At which share of Al replaced by Ti does the lattice parameter c of Al2O3 (R-3c) come to 13.743 Å? The answer is found by calculations with PBEsol in the unnamed code. A deviation of up to 0.040 Å is accepted. Calculations are restricted to the settings 0, 25, 50, 75 and 100 %.

The starting setting is 75 %. The calculated value there is 13.657 Å. The first value falls short of the target. To find the direction, a second run is made at 100 %. Its result is 13.875 Å. The results for the neighbouring settings 75 % and 100 % enclose the target of 13.743 Å. Both lie outside the tolerance. The workflow reports 75 % as the closest, with 13.657 Å. A straight line through the two results crosses the target at about 85 %.